Searching among indium-doped crystals for a wanted change in volume per atom

I tried to identify which of 14 indium-doped crystals has a change in volume per atom matching 3.8 % within 0.1 %. For this I ran PBEsol calculations in VASP 6.6.1, one candidate at a time.

I started from earlier calculations of the distance to the site's neighbours, which I collected for all candidates in this table:

```
candidate  crystal structure                                                                defect  mean distance to neighbours (Å)
ZnHgTeSe                 R3m                                            In-doped, cell of 28 atoms                            2.698
Cd5SeS4                   Cm                                            In-doped, cell of 30 atoms                            2.572
Cs2PtBr6               Fm-3m                                            In-doped, cell of 36 atoms                            2.687
LiFeAs                P4/nmm                                            In-doped, cell of 24 atoms                            2.774
WMoSi3Ge                P4mm                                            In-doped, cell of 24 atoms                            2.731
HfSnO4                  Cmmm     In-doped, +3% biaxial strain in the (001) plane, cell of 24 atoms                            2.181
MgGa2O4                 Imma                                            In-doped, cell of 28 atoms                            2.141
ZnO              zinc blende                                            In-doped, cell of 32 atoms                            2.090
TiO2                I4_1/amd   In-doped, +2.4% biaxial strain in the (001) plane, cell of 24 atoms                            2.020
TiNF                  I4_1md                                            In-doped, cell of 30 atoms                            2.128
GePbTeS                  R3m                                            In-doped, cell of 28 atoms                            2.706
SnSb               rock salt                                            In-doped, cell of 32 atoms                            3.062
Mg2SiSnN4                I-4     In-doped, +3% biaxial strain in the (001) plane, cell of 32 atoms                            2.116
CaHgSO                P6_3mc  In-doped, +1.6% biaxial strain in the (0001) plane, cell of 32 atoms                            2.215
```

Among indium-doped crystals, a larger distance to the site's neighbours mostly goes with a smaller change in volume per atom, according to earlier results. This helped me decide which candidate to try. The search started with In-doped ZnO, whose change in volume per atom turned out to be 2.6 %. Because the result was too low, I looked for a smaller distance to the site's neighbours and chose In-doped TiO2 at 2.020 Å. I got 3.8 %. That meets the target of 3.8 % within the tolerance, so this is the crystal I wanted, found after two runs.